Calculations with SCAN in VASP are used to determine the thickness of a film with (110) faces at which the band gap of BP (zinc blende) equals 0.55 eV, within 0.02 eV. The calculations used structures previously relaxed with PBE. Runs can be performed at 6.4, 8, 9.6 and 11.3 Å, and at no other setting.

Starting at 8 Å, the calculation returns 0.85 eV.
This is above the target, and a single run does not show which way to go, so a second run is made at 6.4 Å. It gives 0.92 eV.
Moving in the opposite direction, the next run at 9.6 Å gives 0.79 eV, as the previous step led away from the target.
The direction was correct but the step too small. Continuing to 11.3 Å gives 0.54 eV.
This meets the target within the tolerance. In total, four runs were needed.